Locating the share of W replaced by In at which W (bcc) attains a given volume per atom

We sought the share of W replaced by In at which the volume per atom of W (bcc) reaches 16.30 Å³ to within 0.40 Å³, using PBE calculations in VASP 6.6.1. Runs are available at 0, 25, 50, 75 and 100 % and at no other settings.

An initial calculation at 25 % returned 17.15 Å³. With the value too high and only one run available, the direction was uncertain, so a second calculation was carried out at 50 %. It gave 18.28 Å³. From a linear estimate through the last two runs, the target should be reached at roughly 6 %. At 0 %, the closest accessible setting, the value was 16.16 Å³. With this value inside the tolerance, the search was concluded.